## Selecting from crystals of space group R-3m by mean nearest-neighbour distance

This search goes through 10 crystals of space group R-3m to find one with a mean nearest-neighbour distance of 2.358 Å within 0.020 Å. The calculations use PBEsol in GPAW, one crystal at a time.

Each candidate's mean atomic mass, which is known beforehand, is given below.

```
candidate,mean atomic mass (u)
TiPtN2,68
SiSn,73
SrCdF4,46
TiWSi2,72
YScN2,40
Cs4GeSnBr12,93
YAuS2,87
KInS2,55
Ag2HCl,63
LaCo2Si,71
```

Among crystals of space group R-3m, a higher mean atomic mass has mostly gone together with a larger mean nearest-neighbour distance in earlier results. The search uses this as a guide.

1. The first candidate is KInS2, and its mean nearest-neighbour distance comes out as 2.768 Å.
2. This is too high, so a crystal with a lower mean atomic mass is next: YScN2, whose mean atomic mass is 40 u. It gives 2.309 Å.
3. A straight line through the last two results places the target at a mean atomic mass of about 42 u. The closest remaining candidate is SrCdF4 (46 u), which gives 2.357 Å.

This crystal is the one sought, and the search ends with three runs in total.